Here the search runs over 8 films that contain arsenic, seeking an electron affinity of 4.58 eV within 0.03 eV. We compute one candidate at a time, with PBEsol+D3(BJ) in VASP. Before these calculations, the structures were relaxed using r2SCAN, which is not the method used for the values here. The following table collects the band gap of the candidates, as found in earlier calculations.

```
candidate        crystal structure    film  band gap (eV)
Ga2InSbAs2(100)               Imm2   6.3 Å          0.205
CdSnAs2(110)                 I-42d   8.6 Å          0.655
CaBe2As2(11-20)              P-3m1   7.7 Å          1.335
Al2GaAs3(11-20)               P3m1   4.0 Å          1.809
AlGa4As5(010)                   Cm   8.1 Å          0.997
AlGa2Sb2As(100)               Imm2   8.6 Å          0.468
Al4GaAs5(010)                   Cm   8.0 Å          1.098
BeSnAs2(110)                 I-42d  11.9 Å          0.324
```

In earlier results for films that contain arsenic, candidates with a larger band gap have mostly had a smaller electron affinity, which points the search in a useful direction.

For the first candidate, Al4GaAs5(010), the calculation gives 4.22 eV. The value is below the target, so we turn to a crystal with a smaller band gap. For AlGa4As5(010), at 0.997 eV, the result is 4.07 eV. The result for AlGa4As5(010) moved away from the target, against the rule of thumb, so the band gap is evidently not all that counts. We continue the search. To bring the value up, we pick AlGa2Sb2As(100), whose band gap of 0.468 eV is smaller. This yields 4.22 eV. Too low. The next candidate, Ga2InSbAs2(100), has a smaller band gap (0.205 eV) and gives 4.60 eV. This is the crystal we were looking for, and the search ends here.